Strain along [110] under uniaxial stress as a means to set the maximum zone-centre phonon frequency without LO shift of MgAl2O4 (spinel)

This section finds the strain along [110] under uniaxial stress at which MgAl2O4 (spinel) has a maximum zone-centre phonon frequency without LO shift of 765.81 cm⁻¹, within 0.60 cm⁻¹. The runs use r2SCAN in the unnamed code. Values can be obtained at -1, 0, +1 and +2 %, but not in between.

At 0 %, the first run gives 769.63 cm⁻¹. This is above the target. A second run, at +1 %, is needed to find the direction. It gives 765.53 cm⁻¹. This lies close enough to the target of 765.81 cm⁻¹. The search stops after two runs. By interpolation between the runs, 765.81 cm⁻¹ itself would lie at about +0.93 %.